Among 10 crystals that contain oxygen, we look for one with an effective electron mass within 0.020 mₑ of 0.562 mₑ. Calculations with LDA in GPAW 26.7.0 are run for one candidate at a time. The structures used here come from an earlier relaxation with PBEsol.

From earlier calculations we know the band gap of each candidate. These values are collected below.

```
candidate   structure  band gap (eV)
SrCaSn2O6      P4/mmm            1.4
HfGeO4           P2/c            3.5
Li4SnO4          Cmcm            2.7
Sr2LaNbO6        Pmm2            2.3
Ba3HfTi2O9      P-3m1            2.1
BaGeO3           R-3m            1.8
CdSnO3            R32            0.4
BeSO4             I-4            6.8
TiGe2O6            C2            4.1
SiO2              R32            5.5
```

The choice is guided by earlier results for crystals that contain oxygen, in which a larger band gap mostly comes with a larger effective electron mass.

First, CdSnO3 is calculated. The result is 0.150 mₑ. To bring the value up, we pick a crystal whose band gap is larger: HfGeO4, at 3.5 eV. The result is 0.567 mₑ. Its value matches the target of 0.562 mₑ within the tolerance, and the search stops after two runs.